Among 13 films with (100) faces, we look for an electron affinity of 0.965 eV with a tolerance of 0.200 eV. The electron affinity of each candidate is calculated with r2SCAN in VASP, one at a time. The structures used here are not relaxed with the same method. They were relaxed earlier with PBEsol. Each candidate's band gap is known from earlier calculations. The values are:

```
candidate        crystal structure                    film  band gap (eV)
Mg3TeSeS(100)                 Imm2                   6.4 Å           2.68
ZrO2(100)                        –  10 Å, O at the surface           4.01
SiGeSn(100)                   Ima2         8.2 Å, H-capped           1.14
AlIn4As5(100)                I-4m2                   4.3 Å           1.80
Hf3Se2O4(100)                    –  8 Å, Se at the surface           1.16
PdSeS(100)                  Pca2_1                   5.8 Å           0.85
Sc2AlN3(100)                  C2/m                   9.2 Å           1.18
Sc3Al2N5(100)                 C2/m                  13.2 Å           1.23
La2Si3N4O3(100)            P-42_1m                  11.7 Å           2.28
BaIF(100)                   P4/nmm                   9.2 Å           4.46
CsHF2(100)                  I4/mcm                  12.2 Å           7.25
TiVO4(100)                    Cmmm                   6.4 Å           0.56
CdPb3Te4(100)                 C2/m                  21.9 Å           0.80
```

Earlier results for films with (100) faces show that those with a larger band gap mostly have a smaller electron affinity. This rule guides the choice of the next candidate.

The first candidate is La2Si3N4O3(100). Its electron affinity comes out as 1.872 eV. This is too high, so the next candidate should have a larger band gap. We take ZrO2(100), whose band gap is 4.01 eV. It gives 3.626 eV. Against the expected tendency, ZrO2(100) moved the result away from the target. The band gap alone does not determine the outcome. The search goes on. To lower the result, we choose a larger band gap. The candidate CsHF2(100) (7.25 eV) gives 0.719 eV. To raise the result, we choose a smaller band gap. The candidate BaIF(100) (4.46 eV) gives 0.982 eV. The result lies within the tolerance around the target, which makes this crystal the answer to the search.